### P2Te2O9 (Cc) and the strain along [100] under uniaxial stress needed for a target volume per atom

To find where the volume per atom of P2Te2O9 (Cc) comes to 13.89 Å³, within 0.01 Å³, we vary the strain along [100] under uniaxial stress and calculate each setting with PET-OMat-S in UPET 0.3.1. Each candidate setting must come from this list: 0, +0.5, +1 and +1.5 %.

A first calculation at +1.5 % yields 13.99 Å³.
The value so far is too high. Since stretching a crystal usually gives it more volume, the next run moves to +0.5 %, which gives 13.93 Å³.
A linear estimate places the target around -0.17 %. We take the nearest setting, 0 %, and obtain 13.90 Å³.
The value of 13.90 Å³ at 0 % meets the target, so we stop here, after three runs.